**Screening crystals that contain yttrium by density**

Which of these 10 crystals that contain yttrium has a density of 7.30 g/cm³, within 0.10 g/cm³? I calculate the density one candidate at a time, with revPBE in SIESTA. The table gives the known mean atomic mass of every candidate.

| candidate | mean atomic mass (u) |
|---|---|
| SrYPt4C4 (F222) | 100.49 |
| La2YAlO6 (Amm2) | 48.97 |
| YNbO4 (P2/c) | 40.97 |
| Na2YAuCl6 (Fm-3m) | 54.46 |
| YSc7N8 (P2/m) | 32.23 |
| YZnIn (Imma) | 89.70 |
| YAlN2 (P3m1) | 35.98 |
| LiY2MgNi (Cmmm) | 53.55 |
| Y3AlN4 (P-43m) | 43.72 |
| LiY3Zn2Pd2 (R-3m) | 77.16 |

Previous results for crystals that contain yttrium link mean atomic mass and density. Those with a higher mean atomic mass mostly have a higher density, and I choose on that basis.

LiY3Zn2Pd2 comes first. It gives 5.51 g/cm³.

That is below the target. Next is YZnIn, with a higher mean atomic mass of 89.70 u. Result: 6.48 g/cm³.

The last two results, joined by a straight line, point to a mean atomic mass of about 100.30 u. I pick SrYPt4C4, at 100.49 u, and get 11.25 g/cm³.

I made three runs in total and found nothing. Judging by those results and the search rule, the wanted mean atomic mass lies between 89.70 u and 100.49 u. I have no untried candidate there. The closest I got was 6.48 g/cm³, for YZnIn.